## Matching a target volume per atom within crystals of space group P-3m1 that contain gold

The target is a volume per atom of 21.1 Å³, within 0.5 Å³, among 10 crystals of space group P-3m1 that contain gold. We evaluate the candidates singly with PBE in VASP 6.6.1. The known mean atomic mass of all candidates appears in the table below.

```
candidate  mean atomic mass (u)
ScNiAu2O4                  70.2
ScCrAu2O4                  69.4
KAu3O2                    110.3
Au2SnPbO4                  98.0
ScGaAu2O4                  71.6
RbAu3O2                   118.1
AuPdSn2                   135.2
NaAu3O2                   107.6
CsAu3O2                   126.0
Au2Ge2Te5                 130.8
```

Earlier results for crystals of space group P-3m1 that contain gold show that those with a higher mean atomic mass mostly have a larger volume per atom. This guides the choice of candidates.

1. The search starts with CsAu3O2 and yields 28.9 Å³.
2. Since the value lies above the target, we choose a lower mean atomic mass and calculate NaAu3O2 (107.6 u), which gives 22.2 Å³.
3. Too high. The next candidate, Au2SnPbO4, has a lower mean atomic mass (98.0 u) and yields 17.7 Å³.

The screening stops at this point. For the target of 21.1 Å³, the results so far and the guiding rule call for a mean atomic mass between 98.0 u and 107.6 u. None of the candidates still untried lies in that interval. Of the crystals computed, NaAu3O2 comes closest, with 22.2 Å³.